To identify which of 11 point defects in crystals that contain sulfur had a change in volume per atom of −1.515 % within 0.200 %, the candidates were calculated individually with rev-vdW-DF2 in VASP 6.6.1. The following table records the distance to the site's neighbours of the candidates, taken from calculations made earlier.

| candidate | crystal structure | defect | mean distance to neighbours (Å) |
|---|---|---|---|
| Mo2Te2SeS | P3m1 | In-doped, cell of 24 atoms | 2.78 |
| Al4TeSe2S | P3m1 | Bi-doped, cell of 32 atoms | 2.69 |
| Mo4Te3Se4S | P3m1 | In-doped, cell of 36 atoms | 2.86 |
| Hf3Te3Se2S | P3m1 | 8.33% Cl | 2.64 |
| Mo4Se5S3 | P3m1 | W-doped, cell of 36 atoms | 2.48 |
| HfMoTe2S2 | P-6m2 | 12.5% Bi | 3.26 |
| Ga3InSe3S | P3m1 | Al-doped, cell of 32 atoms | 2.43 |
| Sn2SeS3 | Cm | 5.56% As | 2.72 |
| Zr2TiVS8 | P-3m1 | As-doped, cell of 36 atoms | 2.58 |
| Ta2CuS4 | P3m1 | N-doped, cell of 28 atoms | 1.93 |
| NbS2 | R3m | 25% Sb | 2.68 |

Among point defects in crystals that contain sulfur, a larger distance to the site's neighbours had been found mostly to go with a larger change in volume per atom in earlier results. The search made use of this trend.

1. Starting with In-doped Mo2Te2SeS, the calculation gave 3.061 %.
2. To lower the result, a candidate with a smaller distance to the site's neighbours was selected, namely N-doped Ta2CuS4 (1.93 Å). It gave −1.480 %.

This crystal satisfied the requirement of −1.515 %, and the search closed after two runs.